Using the unnamed code with PBEsol, the bulk modulus is calculated for one of 12 crystals that contain lead after another, until one comes within 6.00 GPa of 102.20 GPa. The table below lists the volume per atom of each candidate, taken from earlier calculations.

```
candidate	volume per atom (Å³)
SiGePb (C2/m)	26.84
PbO (rock salt)	17.36
Pb3SeS2 (P-3m1)	26.58
Ti2GePbO6 (P4/mmm)	11.67
ZnCu2PbSe2S2 (Fmm2)	21.73
Si3Ge2PbC6 (P31m)	11.95
La2TiPbO6 (R-3)	14.73
Si7Pb (Pm)	21.91
SnPb3Te4 (Cmmm)	32.86
RuPbO3 (cubic perovskite)	12.13
Pb6Te4SeS (Cmmm)	31.38
Ti4HgPbC2 (P-6m2)	14.77
```

Earlier results for crystals that contain lead show that those with a larger volume per atom mostly have a lower bulk modulus, which helps guide the choice.

The first candidate is Pb3SeS2, and its bulk modulus comes out as 57.61 GPa.

Too low. Moving to a smaller volume per atom, the next choice is Si7Pb (21.91 Å³), which yields 78.95 GPa.

A linear estimate based on the last two results gives a volume per atom of about 16.82 Å³. Since PbO is nearest among those left, at 17.36 Å³, it is calculated next and gives 99.13 GPa.

That matches 102.20 GPa within the tolerance, so this crystal is the one sought, found after three runs.